Search over pressure for a prescribed c-axis product of resistivity and mean free path in MgB2 (P6/mmm)

Target: a c-axis product of resistivity and mean free path of 10.6 ×10⁻¹⁶ Ω m² (tolerance 0.1 ×10⁻¹⁶ Ω m²) for MgB2 (P6/mmm), adjusted through the pressure. Method: PBEsol, the unnamed code. Calculations are available only at 0, 5, 10 and 20 GPa.

The first run, at 20 GPa, gives 8.9 ×10⁻¹⁶ Ω m². An end setting was used first and its value is too low. Only one side is left to search, and 10 GPa comes next, with 9.7 ×10⁻¹⁶ Ω m².

Drawing a straight line through the last two points places the target at about −1.3 GPa. The run at 0 GPa, the nearest available setting, gives 10.6 ×10⁻¹⁶ Ω m². This is within the tolerance, and the search ends after three runs.